**A screen of crystals that contain oxygen for a chosen density**

Which of 10 crystals that contain oxygen has a density of 4.24 g/cm³, within 0.10 g/cm³? We calculate the density one candidate at a time with MACE-MPA-0 in MACE. Here are the candidates together with their known mean atomic mass.

```
candidate                  mean atomic mass (u)
AlGaO3 (cubic perovskite)                    29
LiLa2TaO6 (P2_1/c)                           56
Rb2Sn2O3 (R-3m)                              65
Li2WPbO6 (P4/m)                              50
Mg2GeO4 (spinel)                             26
IrO2 (rutile)                                75
KNdO2 (R-3m)                                 54
ScNbSiGeO8 (I-4m2)                           31
Mg3CdO4 (P-43m)                              31
BaPbO2 (R-3m)                                94
```

We let earlier results for crystals that contain oxygen guide the choice. In those, the ones with a higher mean atomic mass mostly have a higher density.

The first candidate is AlGaO3, with a density of 4.70 g/cm³. Too high. We move to Mg2GeO4, whose mean atomic mass is lower at 26 u, and get 4.19 g/cm³. That is a hit: Mg2GeO4 gives 4.19 g/cm³, close enough to 4.24 g/cm³, found after two runs.